The question here is at which share of Al replaced by Ga the shear modulus of AlAgS2 (P3m1) reaches 33.09 GPa, within 0.50 GPa. We answer it with PBEsol calculations in VASP 6.6.1. Only the settings 0, 33.3, 66.7 and 100 % were available for the runs.

At 0 %, the starting point, the result is 35.35 GPa. Since the value from the first run is too high and that run already used the end of the range, every remaining candidate lies on one side. The next candidate, 33.3 %, gives 32.93 GPa. This is within the tolerance of the target, so the search ends here. For reference, interpolation between the runs gives about 31.1 % as the setting for exactly 33.09 GPa.